Runs with PBEsol in SIESTA are used to locate the biaxial strain in the (0001) plane at which the mean nearest-neighbour distance of Ni3Pd3Si2Ge (P-6) equals 2.3640 Å, within 0.0020 Å. Available settings for the runs: -3, -2, -1 and 0 %. No other values can be run.

The first calculation, at 0 %, yields 2.3704 Å. Current value: too high. Since stretching a crystal usually moves its atoms apart, the next setting is -1 %. Result: 2.3647 Å. That meets the target 2.3640 Å within tolerance. Search stopped after two runs.